**Finding the biaxial strain in the (001) plane that gives Ti3IrSi4 (Pm) a chosen strain normal to the plane**

We want to find the biaxial strain in the (001) plane at which Ti3IrSi4 (Pm) has a strain normal to the plane of -0.8 %, with a tolerance of 0.2 %. To do this, we run PET-OMat-S calculations in UPET at several settings. Runs were not possible at arbitrary settings. We could use -1.6, -0.8, +0.8 and +1.6 % and no others.

The first run, at -0.8 %, gives 1.0 %. The result so far is too high. Since a crystal that is stretched in a plane usually gets thinner across it, the next setting should lie on the side that corrects this, so we ran +0.8 %, which gave -0.9 %. This meets the target within the tolerance, and the search stops here. All together, two runs were made. For exactly -0.8 %, interpolation between the runs points to roughly +0.716 %.